Tuning the density of Cu (fcc) by means of the strain along [111] under uniaxial stress

This workflow searches for the strain along [111] under uniaxial stress that brings the density of Cu (fcc) to 9.310 g/cm³ (tolerance 0.006 g/cm³). Each run is a revTPSS calculation in VASP 6.6.1. Runs are possible at 0, +0.8, +1.6 and +2.4 % and at no other setting.

A first calculation at 0 % returns 9.324 g/cm³.

At this point the result is too high. It is known that stretching a crystal usually lowers its density, so the search moves to +0.8 %, obtaining 9.292 g/cm³.

As the neighbouring settings 0 % and +0.8 % bracket 9.310 g/cm³ but both miss the tolerance, the search closes without a result. The nearest value is 9.324 g/cm³, obtained at 0 %, and a straight line between the two results meets the target at approximately +0.35 %.